# Search over biaxial strain in the (001) plane for a chosen band gap of Sc2Ga3InN6 (Pm)

Which biaxial strain in the (001) plane gives Sc2Ga3InN6 (Pm) a band gap of 0.423 eV, within 0.010 eV? Each run is a PBEsol calculation in VASP 6.6.1. Calculations can be done at -1, 0, +1 and +2 % only.

Initial setting 0 % gives 0.387 eV. This is too low, but one point gives no direction. Trying −1 %, which gives 0.427 eV. This is within the tolerance, so the search ends. An interpolation between runs gives about −0.90 % for exactly 0.423 eV.